# Finding the biaxial strain in the (0001) plane that gives SiC (P6_3mc) a target band gap

At which biaxial strain in the (0001) plane does the band gap of SiC (P6_3mc) come to 1.665 eV, within 0.008 eV? Calculations with PBEsol in PySCF answer the question. A run is possible at 0, +1, +2 and +3 %, and at no setting in between or beyond.

The first run, at 0 %, gives 1.704 eV.

A value that is too high at the outermost setting leaves only one direction open. The search therefore tries +1 % next and obtains 1.661 eV. This value falls within the tolerance of the target, so the search ends here after two runs.